Minimum direct gap across crystals that contain aluminium: a search for a target value

The target is a minimum direct gap of 3.6 eV, with a tolerance of 0.2 eV. We compute candidates from 14 crystals that contain aluminium one after the other, using PBE0@PBE in GPAW. A relaxation with PBE precedes these calculations and fixes the structures. The following table gives the known mean atomic mass of each candidate:

```
candidate      structure  mean atomic mass (u)
Al3SbAs2            P3m1                 58.76
Al12Sb3As8P           Cm                 54.98
GaAlP2              P3m1                 39.66
AlInAs2              R3m                 72.91
Al4AsP3            P-43m                 34.47
CsAlTeSe            Fmmm                 91.62
Al2In3BN6           P31m                 41.11
YAl3N4              Cmmm                 28.23
Al2SbAs              R3m                 62.66
InAlSb2              R3m                 96.33
AlGa5P6               R3                 46.79
MgZrAl2O6            R32                 26.55
LaAl2BiO6         P4/mmm                 49.78
AlN          zinc blende                 20.49
```

Among crystals that contain aluminium, a higher mean atomic mass has mostly gone together with a smaller minimum direct gap in earlier results, and the search makes use of this.

The search opens with AlN. Its minimum direct gap is 6.0 eV. To lower the result, we pick Al12Sb3As8P, whose mean atomic mass is higher at 54.98 u. The calculation gives 2.8 eV. The last two results define a line that meets the target at a mean atomic mass of roughly 46.36 u. We choose AlGa5P6, with 46.79 u, and get 2.8 eV. The result lies below the target. We move to a lower mean atomic mass and choose Al4AsP3 (34.47 u), which yields 2.6 eV. For Al4AsP3 the value moves the wrong way. The mean atomic mass guides the search only in part, and we continue. To raise the result, we pick MgZrAl2O6, whose mean atomic mass is lower at 26.55 u. The calculation gives 6.3 eV. From a linear estimate through the last two points, the target lies at a mean atomic mass of about 32.33 u. YAl3N4, at 28.23 u, comes closest and returns 3.7 eV. This crystal is the one the search looks for, and the search ends after six runs.